Among 12 crystals that contain nitrogen, one with a band gap of 1.87 eV to within 0.10 eV was sought. Candidates were calculated one at a time with r2SCAN0 in VASP. Prior to computing the properties, each structure was relaxed with PBE.

The table that follows gives the mean atomic mass of each candidate, known in advance.

```
candidate  structure  mean atomic mass (u)
YAlN2          P-6m2                 35.98
Sc4AlInN6       Cmmm                 33.81
Sc2AlInN4       Cmmm                 35.97
InAlN2         P-6m2                 42.45
ScAlN2          R-3m                 24.99
ScAlN2        Pna2_1                 24.99
LaSc2AlN4       P2/m                 38.98
ZrSiN2O           Cc                 32.66
Y2ScAlN4        P2/m                 38.22
YScAlInN4       P2/m                 41.46
Sr3SbN         Pm-3m                 79.73
ZnSiN2          P3m1                 30.37
```

For crystals that contain nitrogen, earlier results indicate that the band gap is mostly smaller where the mean atomic mass is higher. This relation was used to choose candidates.

Calculation starts with LaSc2AlN4, which gives 2.28 eV.

As the value is above the target, InAlN2 is chosen next for its higher mean atomic mass of 42.45 u, and it gives 2.71 eV.

This step, to InAlN2, took the result away from the target despite the rule of thumb, and the mean atomic mass is therefore not all that matters. As the value is above the target, Sr3SbN is chosen next for its higher mean atomic mass of 79.73 u, and it gives 1.93 eV.

Because this result lies within the tolerance, this crystal is the one sought, identified after three runs.